Selecting one of the crystals with the rock-salt structure that contain antimony by its lattice parameter a

The question is which of 8 crystals with the rock-salt structure that contain antimony has a lattice parameter a of 6.2353 Å, within 0.0200 Å. The lattice parameter a was calculated for one candidate at a time, with PBE in CP2K. Below, the candidates are listed with their mean atomic mass, known in advance.

| candidate | mean atomic mass (u) |
|---|---|
| SbSe | 100 |
| PbSb | 164 |
| LaSb | 130 |
| AlSb | 74 |
| PdSb | 114 |
| YSb | 105 |
| SnSb | 120 |
| ScSb | 83 |

Earlier results for crystals with the rock-salt structure that contain antimony show that those with a higher mean atomic mass mostly also have a larger lattice parameter a, and this is used to guide the choice of candidates.

For the first candidate, LaSb, the lattice parameter a comes out as 6.5590 Å. Since the result is above the target, I chose a crystal with a lower mean atomic mass, namely SbSe (100 u), which gave 6.0259 Å. Draw a straight line through the last two points. It reaches the target at a mean atomic mass of roughly 112 u. PdSb, at 114 u, is the closest match left. It gives 5.6005 Å. This result for PdSb runs against the expected trend, so the mean atomic mass cannot be relied on entirely. Since the result is below the target, I chose a crystal with a higher mean atomic mass, namely SnSb (120 u), which gave 6.2256 Å. That matches the target of 6.2353 Å, so this crystal is the one looked for.